For a set of 9 crystals of space group I4mm, a candidate with a basal-plane product of resistivity and mean free path of 11.018 ×10⁻¹⁶ Ω m², within 0.200 ×10⁻¹⁶ Ω m², was sought. The calculations were performed with the unnamed plane-wave code and r2SCAN, one candidate at a time. Earlier calculations provide the volume per atom for every candidate. These values are given below.

```
candidate  volume per atom (Å³)
SrGa3Pt                  20.476
SnP                      22.363
TiTaMo                   16.723
SnSb                     30.392
BaGa3Cu                  21.291
LaGa3Rh                  19.754
SrMg2InSn                27.939
SnAs                     24.943
Ti2VCN2                   9.379
```

Candidates were selected with the help of earlier results for crystals of space group I4mm, which show that a larger volume per atom mostly coincides with a larger basal-plane product of resistivity and mean free path.

For LaGa3Rh, the first candidate, the basal-plane product of resistivity and mean free path was calculated as 10.018 ×10⁻¹⁶ Ω m². The value being below the target, the next candidate was BaGa3Cu, which has a larger volume per atom (21.291 Å³). It gave 11.046 ×10⁻¹⁶ Ω m². This crystal matches the target of 11.018 ×10⁻¹⁶ Ω m² within the tolerance and was accordingly taken as the result of the search.